Question: at what pressure does the volume per atom of YSe (rock salt) reach 23.43 Å³, within 0.05 Å³? I answered this with vdW-DF-cx calculations in SIESTA 5.4.2. There are no runs outside 0, 1, 2, 3 and 4 GPa, so intermediate settings cannot be checked.

I began at 1 GPa and got 23.19 Å³. Current result: too low. Pressure lowers the volume per atom, so the correction points one way, and 0 GPa is the next run. It gives 23.46 Å³. That is within the tolerance of the target, so the search stops here after two runs. Interpolated between the runs, 23.43 Å³ exactly corresponds to about 0.11 GPa.